To find the biaxial strain in the (111) plane that brings the strain normal to the plane of Si3SnC4 (P-43m) to -0.29 % (within 0.03 %), I ran a series of PBEsol calculations with VASP. For this one, runs can be done at -1, -0.5, +0.5 and +1 % and nowhere in between.

Starting at +0.5 %, the run gives -0.15 %.

At this point the result is too high. The physics helps here: a crystal that is stretched in a plane usually gets thinner across it. So +1 % is the sensible next step, and it returns -0.30 %. That meets the target within the tolerance, and the search ends here.